This search covers 10 crystals that contain zirconium. The target is a formation energy of -0.3299 eV/atom, within 0.0600 eV/atom, calculated with PBEsol in VASP for one candidate at a time.

Known values of the mean atomic mass for the candidates are as follows.

```json
[
  {"candidate": "ZrSeO (I-4m2)", "mean atomic mass (u)": 62.1},
  {"candidate": "Zr2GeO3 (P-6m2)", "mean atomic mass (u)": 50.5},
  {"candidate": "Zr5CuSn3 (P6_3/mcm)", "mean atomic mass (u)": 97.3},
  {"candidate": "Zr2SN2 (P-3m1)", "mean atomic mass (u)": 48.5},
  {"candidate": "Zr2Nb3CN4 (Immm)", "mean atomic mass (u)": 52.9},
  {"candidate": "Zr5W3Si6Ge2 (Pmm2)", "mean atomic mass (u)": 82.6},
  {"candidate": "ZrCo2 (cubic Laves)", "mean atomic mass (u)": 69.7},
  {"candidate": "Zr2NiPtSn2 (R3m)", "mean atomic mass (u)": 112.3},
  {"candidate": "Zr2SiN4 (I-42d)", "mean atomic mass (u)": 38.1},
  {"candidate": "Zr5TiN6 (P-6m2)", "mean atomic mass (u)": 49.0}
]
```

The choice is guided by earlier results for crystals that contain zirconium: in these, a higher mean atomic mass mostly accompanies a higher formation energy.

The calculation for Zr2SiN4, the first candidate, gives a formation energy of -1.4574 eV/atom.

The result falls short of the target, so the search turns to a higher mean atomic mass. With Zr5W3Si6Ge2, whose mean atomic mass is 82.6 u, the value is -0.3201 eV/atom.

The crystal therefore meets the requirement, and the search stops after two runs.